The aim is to find the strain along [100] under uniaxial stress at which Al2SiO5 (P-1) attains a volume per atom of 9.202 Å³, to within 0.007 Å³. Calculations with PBEsol in VASP 6.6.1 provide the answer. Only the settings -2.4, -1.6, -0.8 and 0 % enter the calculations, so the answer must come from among them.

At 0 %, the first calculation yields 9.250 Å³. The search now has a value that is too high. Because stretching a crystal usually gives it more volume, it turns to -1.6 %, and this run produces 9.158 Å³. Drawing a straight line through the two latest results puts the target near -0.83 %. At -0.8 %, the closest setting on offer, the result is 9.204 Å³. The search ends at -0.8 %, where 9.204 Å³ meets the target after three runs.